Finding the strain along [010] under uniaxial stress that gives RbC8 (Fddd) a chosen volume per atom

We want the volume per atom of RbC8 (Fddd) to come to 13.10 Å³, give or take 0.01 Å³, by changing the strain along [010] under uniaxial stress. Each run is a calculation with r2SCAN in VASP. Only the following settings are available for runs: -2.25, -1.5, -0.75 and 0 %.

The run at −1.5 % comes first and gives 13.18 Å³. Here stretching a crystal usually gives it more volume. With the value so far too high, that places the next run at −2.25 %, and the result there is 13.10 Å³. That is within the tolerance, and the search is complete.